Among 11 crystals of three elements, I look for a mean nearest-neighbour distance of 2.1430 Å within 0.0300 Å. Each candidate is calculated in turn with PET-OMAD-S in UPET. Each candidate's mean atomic mass is known in advance, as listed in the following table.

<table>
<tr><th>candidate</th><th>structure</th><th>mean atomic mass (u)</th></tr>
<tr><td>Ga2InSb3</td><td>Imm2</td><td>103.26</td></tr>
<tr><td>GaB4P5</td><td>Cm</td><td>26.78</td></tr>
<tr><td>Pt8Si5Ge3</td><td>Pm</td><td>119.93</td></tr>
<tr><td>Y3Sc4N7</td><td>Cm</td><td>38.90</td></tr>
<tr><td>Sr2SeO</td><td>P4/mmm</td><td>67.55</td></tr>
<tr><td>InAu2Sn</td><td>P-3m1</td><td>156.87</td></tr>
<tr><td>ZrHfN2</td><td>P-3m1</td><td>74.43</td></tr>
<tr><td>LiMoN2</td><td>R-3m</td><td>32.73</td></tr>
<tr><td>SrPtAs</td><td>P6_3/mmc</td><td>119.21</td></tr>
<tr><td>Ga3PN2</td><td>P3m1</td><td>44.69</td></tr>
<tr><td>Nb2VC3</td><td>P-3m1</td><td>45.46</td></tr>
</table>

In earlier results for crystals of three elements, candidates with a higher mean atomic mass mostly showed a larger mean nearest-neighbour distance. I choose the next candidate accordingly.

I begin with Ga3PN2 and find a mean nearest-neighbour distance of 2.0298 Å. Since the value is too low, the next candidate should have a higher mean atomic mass. I take Sr2SeO (67.55 u), which yields 2.8910 Å. A linear estimate from the last two points gives a mean atomic mass of about 47.69 u. I therefore calculate Nb2VC3, with 45.46 u the closest remaining, and get 2.1545 Å. I therefore take this crystal as the one I was looking for, since its result meets the target within the tolerance. In total I made three runs.